At which biaxial strain in the (0001) plane does Mg2AsCl (P3m1) have an in-plane stress of -1.4 GPa? A deviation of up to 0.2 GPa is accepted. The search uses PBE calculations run in GPAW. Calculations can be performed at -2.4, -1.2, +1.2 and +2.4 % and at no other setting.

At +2.4 %, the first run gives 2.2 GPa. Status: the value is too high. Known relation: more stretching needs more tensile stress. Next setting: +1.2 %. Result: 1.2 GPa. A linear estimate from the last two runs gives about -1.9 %. The closest setting available is -2.4 %. The run there gives -2.6 GPa. A straight line through the last two runs reaches the target at about -1.3 %. The nearest available setting is -1.2 %. It gives -1.3 GPa. This matches the target of -1.4 GPa closely enough. The search ends.